# Finding the biaxial strain in the (001) plane that gives FeNiSi2 (Pmn2_1) the mean nearest-neighbour distance we want

I searched for the biaxial strain in the (001) plane at which the mean nearest-neighbour distance of FeNiSi2 (Pmn2_1) is 2.238 Å, give or take 0.002 Å, using PBEsol in GPAW. The setup allows runs at -4.5, -3, -1.5 and 0 %, but not at any other setting.

At 0 %, the first result was 2.268 Å.

With the current value too high, and given that stretching a crystal usually moves its atoms apart, the sensible next step was -1.5 %. It produced 2.257 Å.

A straight line through the last two runs reaches the target at about -4.1 %. The nearest setting available is -4.5 %, which gave 2.237 Å.

That was close enough, so the search ended after three runs.

All of the runs above are collected here in the order I ran them.

```
strain (%)	mean nearest-neighbour distance (Å)
0	2.268
-1.5	2.257
-4.5	2.237
```